### Biaxial strain in the (100) plane as a control on the strain normal to the plane of MnFeNi2 (Pmmm)

Using MEAM in LAMMPS 22 Jul 2025, we searched for the biaxial strain in the (100) plane giving a strain normal to the plane of -1.45 % for MnFeNi2 (Pmmm), to within 0.20 %. The search was limited to the settings for which runs were possible, namely -2, -1, +1 and +2 %.

The search began at +1 %, with a result of -0.83 %. The value was too high. Since a crystal that is stretched in a plane usually gets thinner across it, the next run used +2 %, which gave -1.57 %. The value was within the tolerance, which ended the search.